### Searching crystals that contain arsenic for a given effective electron mass

The effective electron mass is to be 0.35 mₑ, within 0.01 mₑ, for one of 13 crystals that contain arsenic. Candidates are calculated singly with r2SCAN, using VASP. We begin with the band gap of each candidate, known from earlier calculations.

| candidate | structure | band gap (eV) |
|---|---|---|
| Ba2Ca2BiAsS | I4mm | 0.80 |
| As3N5 | Imm2 | 1.58 |
| Al4GaSb2AsP2 | C2 | 1.12 |
| Al2Ga2SbAs3 | Pmm2 | 0.75 |
| CsMg4AsN2 | P4/mmm | 0.85 |
| In4AsP3 | I-42m | 0.79 |
| Al4SbAs3 | Pmm2 | 1.15 |
| B3AsP2 | P3m1 | 1.26 |
| Al3Ga2As3P2 | R3m | 1.61 |
| GaBSbAs | R3m | 0.88 |
| Ga4SbAsP2 | P-42m | 0.62 |
| Mg4As2Se | P-6m2 | 1.08 |
| Al3GaIn2SbAs5 | Cm | 1.01 |

For crystals that contain arsenic, earlier results show the effective electron mass is mostly larger where the band gap is larger. That points the way. Candidate 1 is CsMg4AsN2, with an effective electron mass of 0.21 mₑ. Since the value falls short of the target, we choose a larger band gap: B3AsP2 (1.26 eV), which gives 0.30 mₑ. From the last two results, a straight line places the target at about 1.49 eV in band gap. We take As3N5 (1.58 eV) and obtain 0.26 mₑ. The result for As3N5 moved away from the target, against the rule of thumb, so the band gap is not all that counts. The search continues. Since the value falls short of the target, we choose a larger band gap: Al3Ga2As3P2 (1.61 eV), which gives 0.35 mₑ. This crystal therefore meets the requirement, which ends the search.